We search 10 films with (11-20) faces for one whose surface energy equals 0.563 J/m² within 0.040 J/m². Each candidate requires a calculation with CHGNet 0.3.0+D3(BJ), carried out in the chgnet package. Values of the mean nearest-neighbour distance from earlier calculations are available for all candidates and are listed below.

\begin{tabular}{lrrr}
\hline
candidate & crystal structure & film & mean nearest-neighbour distance (Å) \\
\hline
CdZnS2(11-20) & P3m1 & 8.0 Å & 2.349 \\
MgZnO2(11-20) & R-3m & 7.6 Å & 2.042 \\
Al2GaAsP2(11-20) & P3m1 & 7.9 Å & 2.345 \\
LiCoO2(11-20) & R-3m & 4.3 Å & 1.869 \\
K2BrCl(11-20) & R-3m & 4.6 Å & 3.071 \\
Ga3AlAs4(11-20) & P3m1 & 8.1 Å & 2.430 \\
MgZnTe2(11-20) & R3m & 6.6 Å & 2.633 \\
Zn2SeS(11-20) & R3m & 7.9 Å & 2.325 \\
InP(11-20) & wurtzite & 4.1 Å & 2.473 \\
LiAgCl2(11-20) & R3m & 6.0 Å & 2.357 \\
\hline
\end{tabular}

The choice is guided by earlier results for films with (11-20) faces, which show that those with a larger mean nearest-neighbour distance mostly have a lower surface energy. Starting with K2BrCl(11-20), the surface energy is found to be 0.294 J/m². The value is below the target, which points to a smaller mean nearest-neighbour distance. Accordingly, InP(11-20) (mean nearest-neighbour distance 2.473 Å) is calculated and gives 0.387 J/m². Too low. We move to a smaller mean nearest-neighbour distance and take LiAgCl2(11-20), whose mean nearest-neighbour distance is 2.357 Å. The result is 0.256 J/m². The calculation for LiAgCl2(11-20) does not follow the rule of thumb, since it moved away from the target. The mean nearest-neighbour distance alone is therefore not decisive, and the search continues. Since the value lies below the target, MgZnO2(11-20) follows, with its smaller mean nearest-neighbour distance of 2.042 Å. It yields 1.951 J/m². From the last two results, a linear estimate places the target near a mean nearest-neighbour distance of 2.300 Å. Zn2SeS(11-20), with 2.325 Å, is the nearest candidate left and gives 0.550 J/m². With this value the target of 0.563 J/m² is met within the tolerance, and this crystal is taken as the one sought.